The aim is to find, among 12 crystals of space group Fmm2, one with a mean nearest-neighbour distance of 2.56 Å to within 0.02 Å. Each candidate was calculated in turn with PET-OMat-S in UPET. The table lists the known mean atomic mass of every candidate.

```
candidate	mean atomic mass (u)
FeCo3B2	42.4
Fe2NiRuB2	48.8
VCo2MoSi2	53.5
Ag2HgSnSe2S2	94.6
MgZnCd2Se2S2	67.1
Mg2Zn2TeSe3	68.0
PtRh7	114.4
Cu2GeP2Cl2	47.5
W5Si9Ge	83.0
Hf2Si2Ge3C	80.4
Al3Cu2Sn	54.5
Al4Sb2AsP	57.2
```

For crystals of space group Fmm2, earlier results show that a higher mean atomic mass mostly goes with a larger mean nearest-neighbour distance. The choice of candidate follows this. The search starts with Fe2NiRuB2, giving 2.18 Å. Below the target, hence a higher mean atomic mass: Ag2HgSnSe2S2, with 94.6 u, gives 2.54 Å. This is the crystal sought, so the search ends here.